Formation energy across crystals that contain aluminium: looking for a match to the target

We looked for a crystal among 14 crystals that contain aluminium whose formation energy is -0.6072 eV/atom, within 0.0800 eV/atom, calculating one candidate at a time using PBE+D3 in CP2K. Below, each candidate is listed with its volume per atom as found in earlier calculations.

<table>
<tr><th>candidate</th><th>structure</th><th>volume per atom (Å³)</th></tr>
<tr><td>Al3Ga2Sb4As</td><td>Imm2</td><td>28.40</td></tr>
<tr><td>AlGa3O6</td><td>Cm</td><td>10.51</td></tr>
<tr><td>Al2SiO5</td><td>P-1</td><td>9.33</td></tr>
<tr><td>Al3AsP2</td><td>Imm2</td><td>21.32</td></tr>
<tr><td>Al2GaAs2P</td><td>Cm</td><td>22.34</td></tr>
<tr><td>Al3GaAs2P2</td><td>Pm</td><td>21.91</td></tr>
<tr><td>Al5GaAsPN4</td><td>P3</td><td>13.86</td></tr>
<tr><td>Al3GaSbAs2P</td><td>Pm</td><td>24.06</td></tr>
<tr><td>AlGa2InBiSbAs2</td><td>Pm</td><td>28.56</td></tr>
<tr><td>AlInBiP</td><td>P3m1</td><td>28.83</td></tr>
<tr><td>Al2Ga2Sb2AsP</td><td>Pm</td><td>25.70</td></tr>
<tr><td>AlGaInSb3</td><td>Cm</td><td>31.70</td></tr>
<tr><td>GaAlN2</td><td>P4/mmm</td><td>9.02</td></tr>
<tr><td>AlGa2InSb2As2</td><td>Pm</td><td>27.86</td></tr>
</table>

Among crystals that contain aluminium, a larger volume per atom has mostly gone with a higher formation energy in earlier results, and the search uses this.

The search begins with AlGaInSb3, which gives -0.1616 eV/atom.

The result lies above the target. We therefore moved to a smaller volume per atom and tried Al3Ga2Sb4As (28.40 Å³), which gives -0.2077 eV/atom.

Too high, so we looked for a smaller volume per atom. The choice is Al3GaSbAs2P, whose volume per atom is 24.06 Å³, and the result is -0.3931 eV/atom.

A straight line through the last two results puts the target at a volume per atom of about 19.05 Å³. Of the crystals left, Al3AsP2 comes nearest (21.32 Å³), and it gives -0.5819 eV/atom.

That settles it. This crystal is the one looked for, after four runs in total.